### Search over biaxial strain in the (001) plane for a wanted minimum direct gap in Si4Sn (I-4m2)

For Si4Sn (I-4m2), find the biaxial strain in the (001) plane that gives a minimum direct gap of 0.32 eV, within 0.01 eV. Method r2SCAN, program VASP 6.6.1. Settings other than -2, -1, 0, +1 and +2 % cannot be run.

First run at 0 %: 0.38 eV.

Too high. A second run at +1 % shows which way to go. It gives 0.35 eV.

The last two points, joined by a straight line, give about +2.0 %. Closest available is +2 %, giving 0.32 eV.

That meets the target of 0.32 eV within tolerance after three runs. Search complete.